The question addressed here is at which pressure the phonon-limited resistivity at 300 K of LaTe (rock salt) reaches 24.9 μΩ cm, within 0.4 μΩ cm, and calculations with the unnamed code at the r2SCAN level are used to answer it. It should be kept in mind that the available settings are limited to 0, 1.5, 3 and 4.5 GPa.

The opening run is made at 0 GPa and returns 30.5 μΩ cm. A value that is too high at the very end of the range leaves only the settings on one side to be tried, and the search accordingly moved to 1.5 GPa, where the result was 27.5 μΩ cm. The last two results, joined by a straight line, point to a setting of about 2.8 GPa. The nearest one, 3 GPa, gives 25.2 μΩ cm. The result is therefore close enough to the target, and the search concluded after three runs.